It is asked at which pressure the maximum zone-centre phonon frequency without LO shift of Mg3SbP (P3m1) reaches 335.3 cm⁻¹, within 2.0 cm⁻¹. The question is answered by calculations with PBEsol in VASP 6.6.1. The settings open to calculation are restricted to 0, 2, 4 and 6 GPa.

The starting point is 0 GPa, for which 303.1 cm⁻¹ is found. The first run was made at the outermost setting available, and the value it gave lies below the target. Only settings on one side therefore remain, and the next run is made at 4 GPa, which gives 324.8 cm⁻¹. A straight line drawn through the last two points meets the target at about 5.9 GPa. The next run is carried out at the nearest available setting, 6 GPa, with the result 335.0 cm⁻¹. The deviation from the target of 335.3 cm⁻¹ is within the tolerance, so the search stops here, after three runs in all.